Here are 15 crystals that contain bismuth. We want one whose volume per atom comes to 20.167 Å³, within 0.600 Å³. Candidates are calculated one after another with MACE-MPA-0 in MACE.

Before any calculation, the mean atomic mass of every candidate is at hand:

| candidate | structure | mean atomic mass (u) |
|---|---|---|
| NbBiO4 | Cmmm | 60.98 |
| LaScAlBiO6 | P4/n | 51.58 |
| Ba2NbBiO6 | Amm2 | 67.25 |
| LaCeAu2Bi2Sb2 | Pmm2 | 166.81 |
| Al2Ga5BiO12 | R3 | 40.18 |
| HgBiO2 | P6_3/mmc | 110.39 |
| BaMgBiCl | P4/nmm | 101.52 |
| TaPb2BiO6 | C2/m | 90.03 |
| KNb2BiO6 | Pmm2 | 52.99 |
| Y2BiSbO7 | Imma | 56.41 |
| NbBiO4 | P2/c | 60.98 |
| La4BiSbO4 | P4/mmm | 95.04 |
| LaBiS3 | P3m1 | 88.81 |
| Ni3Sn3Bi | Cm | 105.88 |
| ScBiTeO2 | I4mm | 82.71 |

Earlier results for crystals that contain bismuth show a pattern. Those with a higher mean atomic mass mostly have a larger volume per atom. That helps steer the search.

The search opens with TaPb2BiO6. Its volume per atom is 15.495 Å³. That is too low, so the next candidate should have a higher mean atomic mass. The choice is Ni3Sn3Bi, whose mean atomic mass is 105.88 u. It gives 19.102 Å³. Following a straight line through the last two points leads to a mean atomic mass of about 110.56 u. Among the remaining crystals, HgBiO2 is closest, at 110.39 u. It yields 19.888 Å³. The result falls within the tolerance. This is the crystal the search set out to find.